Determination of the strain along [010] under uniaxial stress at which WSiGe (Cm) attains a specified density

At which strain along [010] under uniaxial stress does the density of WSiGe (Cm) come to 11.16 g/cm³, to within 0.01 g/cm³? This is answered here by r2SCAN calculations using VASP 6.6.1. Runs are limited to the following settings: -4.5, -3, -1.5 and 0 %.

Starting at -4.5 %, the calculation yields 11.35 g/cm³.
Because stretching a crystal usually lowers its density, a value that is too high indicates on which side the search should continue. Accordingly, -1.5 % is tried next, and 11.16 g/cm³ is obtained.
The result agrees with the target, 11.16 g/cm³, to within the tolerance. The search is therefore stopped.